This search looks for the share of Y replaced by Pb at which the density of YS (rock salt) equals 4.89 g/cm³, with a tolerance of 0.10 g/cm³. The calculations are done with PET-OMAD-S in UPET 0.3.1. Only the settings 0, 25, 50, 75 and 100 % can be computed.

The search begins at 25 %, which gives 5.76 g/cm³.

This is too high, and one run does not show which direction to take. A second run at 0 % gives 4.94 g/cm³.

This is within the tolerance, and the search ends.